# Matching a set ionisation energy among films that contain antimony

Target: an ionisation energy of 4.790 eV, within 0.040 eV, among 9 films that contain antimony. Calculations run one candidate at a time, with LDA in VASP.

The candidates, with mean nearest-neighbour distance as known from earlier calculations:

| candidate | crystal structure | film | mean nearest-neighbour distance (Å) |
|---|---|---|---|
| Ge2Sb2Se5(010) | Cm | 8.4 Å | 2.597 |
| B3SbAs2(100) | Imm2 | 3.5 Å | 1.999 |
| In3SbP2(110) | – | 12 Å, Sb at the surface | 2.540 |
| Ga3SbP2(11-20) | P3m1 | 6.0 Å | 2.374 |
| Sb4Te5Se(110) | C2/m | 14.2 Å | 2.852 |
| Ga2SbP(11-20) | – | 8 Å, Sb at the surface | 2.398 |
| SrLiSb(010) | Pnma | 4.7 Å | 2.861 |
| AlGaSbAs(11-20) | R3m | 4.1 Å | 2.440 |
| Ga2InSbAs2(11-20) | P3m1 | 6.3 Å | 2.493 |

The choice follows earlier results for films that contain antimony: those with a larger mean nearest-neighbour distance mostly have a lower ionisation energy.

Starting with Ga3SbP2(11-20): 5.287 eV.

The value lies above the target. A larger mean nearest-neighbour distance is called for, and Ge2Sb2Se5(010), at 2.597 Å, gives 4.790 eV.

This is the crystal sought, and the search ends.